## Memo: maximum gap near the Fermi level requirement and candidate selection among tin-doped crystals

Using the unnamed code with PBEsol, 13 tin-doped crystals are screened one at a time for a maximum gap near the Fermi level of 0.86 eV, within 0.10 eV. Known values of the distance to the site's neighbours, from earlier calculations, are as follows.

| candidate | crystal structure | defect | mean distance to neighbours (Å) |
|---|---|---|---|
| AlGa5As3P3 | Cm | Sn-doped, cell of 36 atoms | 2.55 |
| AlSb | zinc blende | Sn-doped, cell of 32 atoms | 2.64 |
| In2Ag3BiO6 | C2/m | Sn-doped, cell of 36 atoms | 2.11 |
| LiSiBO4 | I-4 | Sn-doped, cell of 35 atoms | 2.06 |
| Mg2GeO4 | spinel | Sn-doped, cell of 56 atoms | 1.96 |
| Sb4Te2SeS3 | – | Sn-doped, sheet, cell of 40 atoms | 2.89 |
| TaGa2SbO8 | Cmmm | Sn-doped, cell of 48 atoms | 2.06 |
| BiSb3Br4O4 | – | Sn-doped, sheet, cell of 24 atoms | 2.23 |
| Ga2TeSe2 | I4_1md | Sn-doped, cell of 40 atoms | 2.79 |
| RuP3 | P-1 | Sn-doped, cell of 48 atoms | 2.45 |
| LiTa2AgO6 | R3 | Sn-doped, cell of 40 atoms | 2.06 |
| GeO2 | P4_2/mnm | Sn-doped, cell of 48 atoms | 2.02 |
| KNa2AsO4 | I-42m | Sn-doped, cell of 32 atoms | 1.96 |

For tin-doped crystals, earlier results link a larger distance to the site's neighbours to a smaller maximum gap near the Fermi level in most cases. The choice of candidates follows that trend.

Starting with Sn-doped In2Ag3BiO6 gives a maximum gap near the Fermi level of 1.72 eV.

The value is above target. A larger distance to the site's neighbours should help, so Sn-doped RuP3 (distance to the site's neighbours 2.45 Å) was run next and gives 0.82 eV.

That matches the target of 0.86 eV, and the search ends after two runs.